Finding the biaxial strain in the (001) plane that gives Ni4Si3Ge (Pm) the wanted volume per atom

At which biaxial strain in the (001) plane does the volume per atom of Ni4Si3Ge (Pm) come to 12.449 Å³, within 0.010 Å³? We answer this with PBE calculations in VASP. The settings we can compute are limited to -2.25, -1.5, -0.75 and 0 %.

We start at 0 %, which gives 12.604 Å³. With the value too high at this point, the physics helps: stretching a crystal usually gives it more volume. Following that, the next setting is -1.5 %, which gave 12.445 Å³. This is close enough to the target of 12.449 Å³, and the search ends after two runs.